The question is at what biaxial strain in its plane the electron affinity of BiSbTe3 (single layer) reaches 4.540 eV, to within 0.020 eV. It is answered by calculations with PBE+rVV10L in VASP. The geometries used here come from an earlier relaxation with LDA. Worth bearing in mind that runs are limited to 0, +0.8, +1.6 and +3.2 %.

We begin at 0 %, which gives 4.285 eV.

Value too low on the first run, at the limit of the range. With only one side left to try, +0.8 % is the obvious next step. It returns 4.416 eV.

A straight line through the last two runs reaches the target at about +1.56 %. The nearest setting available is +1.6 %, which gives 4.542 eV.

That is within the tolerance of the target, so the search stops here after three runs.